To find an effective hole mass of 1.65 mₑ, within 0.07 mₑ, among 14 crystals of three elements, we calculate the effective hole mass of single candidates in turn, with rSCAN in VASP. We did not relax the structures with the same method: that step had already been done with PBEsol. Earlier calculations give the following values of band gap for the candidates.

| candidate | structure | band gap (eV) |
|---|---|---|
| GaC2N | P222_1 | 0.9 |
| GaBP2 | P3m1 | 0.5 |
| Zr2HfO6 | P-3m1 | 4.0 |
| La5AlO9 | R3 | 4.4 |
| Zn3Cd2Te5 | R3m | 1.3 |
| Zr3TiO8 | Pmm2 | 3.0 |
| GaInN2 | P6_3mc | 0.6 |
| ScGa3O6 | R3 | 4.0 |
| HfSnO4 | Cmmm | 3.0 |
| AlB3As4 | P-43m | 1.0 |
| AlGa7Sb8 | P-4m2 | 0.6 |
| CsAu2Br3 | Cmcm | 1.7 |
| Al3Ga4Sb7 | R3m | 0.7 |
| Y2In3N5 | I4/mmm | 0.9 |

Earlier results for crystals of three elements show that those with a larger band gap mostly have a larger effective hole mass. We use this to guide the choice.

Our first candidate, GaBP2, has an effective hole mass of 0.32 mₑ. Since we are below the target, we choose a crystal with a larger band gap. CsAu2Br3, at 1.7 eV, gives 0.93 mₑ. The result is below the target. We therefore try Zr3TiO8, with a larger band gap of 3.0 eV, and obtain 1.60 mₑ. This value is within the tolerance, so this crystal is the one we wanted.